At what strain along [111] under uniaxial stress does the c-axis product of resistivity and mean free path of PtSn2 (fluorite) reach 12.99 ×10⁻¹⁶ Ω m², to within 0.08 ×10⁻¹⁶ Ω m²? Calculations with PBEsol in VASP answer the question. The choice is limited, as the calculations can be carried out only at -3, -1.5, +1.5 and +3 %.

The first run, at −1.5 %, gives 14.45 ×10⁻¹⁶ Ω m². So far the value is too high, and with a single run there is no telling which direction helps. At +1.5 %, the second run gives 13.38 ×10⁻¹⁶ Ω m². On a straight line through the last two points, the target falls at about +2.6 %. The closest setting we can use is +3 %, and it yields 13.01 ×10⁻¹⁶ Ω m². That lies within the tolerance, and no further runs are needed.